Task: find the strain along [001] under uniaxial stress at which the band gap of LaLuAl2O6 (I-42m) reaches 5.30 eV, within 0.02 eV. Calculations with HSE06@PBE in GPAW answer this. Before these calculations, all structures had been relaxed with PBE. The available settings are 0, +1.2, +2.4 and +3.6 %, and nothing in between can be run.

Starting at +1.2 % yields 5.51 eV. Too high so far. With a single point the direction is unknown, so 0 % is tried next, giving 5.62 eV.

A straight line through the last two runs reaches the target near +3.5 %. The nearest available setting is +3.6 %, which gives 5.29 eV. This lies within the tolerance. Done in three runs.